Among 9 crystals of space group R3m, we look for a minimum optical phonon frequency of 55.0 cm⁻¹, within 2.0 cm⁻¹. Calculations with PBE in GPAW handle one candidate at a time. The volume per atom of every candidate is known from previous calculations. Here they are.

| candidate | volume per atom (Å³) |
|---|---|
| Ga2CS | 16.89 |
| BaPbSeS | 31.86 |
| Si3Ge7 | 22.81 |
| In2CS | 21.45 |
| Na2Li2TeSe | 25.46 |
| LiAlS2 | 20.27 |
| CdZnS2 | 22.95 |
| Al2CS | 15.75 |
| GaBSbAs | 21.10 |

Past calculations on crystals of space group R3m point to a trend. A larger volume per atom mostly comes with a lower minimum optical phonon frequency. This guides the choice of candidates.

The first calculation is for In2CS. It yields 67.4 cm⁻¹.

This is above the target. A candidate with a larger volume per atom should help, and CdZnS2 has one, at 22.95 Å³. Its result is 54.4 cm⁻¹.

It lies within the tolerance, so this is the crystal that was sought. The search took two runs.